The goal is an ionisation energy of 5.05 eV, within 0.05 eV. The candidates are 15 films that contain indium. We compute them one by one using PBE in VASP. All structures had already been relaxed with PBEsol. The values here were calculated on those structures.

First, the known values. Earlier calculations give each candidate's band gap, as listed here.

\begin{tabular}{lrrr}
\hline
candidate & crystal structure & film & band gap (eV) \\
\hline
In2BAsP2(100) & I-4m2 & 3.8 Å & 0.271 \\
AlInP2(11-20) & R3m & 8.0 Å & 1.454 \\
AlGaInSb3(100) & Imm2 & 11.1 Å & 0.488 \\
AlInCu2O4(010) & C2/m & 7.6 Å & 0.307 \\
AlIn2SbP2(100) & Imm2 & 10.5 Å & 0.701 \\
AlIn2Sb2P(010) & Imm2 & 4.4 Å & 0.602 \\
ScInN2(11-20) & R-3m & 9.8 Å & 0.472 \\
Al3InN4(11-20) & P3m1 & 8.0 Å & 1.418 \\
InTe(010) & C2/m & 8.9 Å & 0.554 \\
ScAlIn2N4(110) & – & 9 Å, Al at the surface & 0.225 \\
GaIn2Sb2As(100) & Imm2 & 8.8 Å & 0.779 \\
InAs(10-10) & wurtzite & 14.9 Å & 0.450 \\
InSb(001) & Pa-3 & 4.0 Å & 1.364 \\
AlInAs2(11-20) & R3m & 6.2 Å & 0.383 \\
GaInS3(11-20) & R3c & 12.7 Å & 1.466 \\
\hline
\end{tabular}

Among films that contain indium, earlier results link the two properties. A larger band gap mostly comes with a higher ionisation energy. That guides the next choice.

1. We start with GaIn2Sb2As(100). The result is 4.58 eV.
2. The value is below the target. Next comes a crystal with a larger band gap: Al3InN4(11-20), at 1.418 eV. Its result is 5.31 eV.
3. Too high. We move to InSb(001), whose band gap is smaller at 1.364 eV. That gives 5.08 eV.

This meets 5.05 eV within the tolerance. So the search has found its crystal.